Target: an ionisation energy of 4.89 eV, within 0.02 eV. Candidates: 9 films with (110) faces that contain tellurium. Each is calculated with LDA in GPAW 26.7.0, one at a time.

The following table gives the band gap of every candidate. The values come from earlier calculations.

| candidate | crystal structure | film | band gap (eV) |
|---|---|---|---|
| CsSc3Au2Te6(110) | C2/m | 4.0 Å | 0.77 |
| AgInTe2(110) | I-42d | 9.0 Å | 1.01 |
| AlAgTe2(110) | I-42d | 6.6 Å | 0.60 |
| ZnTe(110) | zinc blende | 12.7 Å | 1.69 |
| SnPb2TeSe2(110) | I4/mmm | 9.2 Å | 0.20 |
| InCuTe2(110) | I-42d | 6.5 Å | 0.16 |
| Sb4Te5Se(110) | C2/m | 7.1 Å | 0.39 |
| CdTe(110) | zinc blende | 11.3 Å | 1.23 |
| PbTe(110) | rock salt | 13.5 Å | 0.59 |

Earlier data on films with (110) faces that contain tellurium show a trend. A larger band gap mostly comes with a higher ionisation energy.

CdTe(110) is calculated first. The ionisation energy is 5.38 eV. The result exceeds the target. We move to PbTe(110), with a smaller band gap of 0.59 eV, and get 4.88 eV. That is within the tolerance, so this crystal is the one sought. The search took two runs.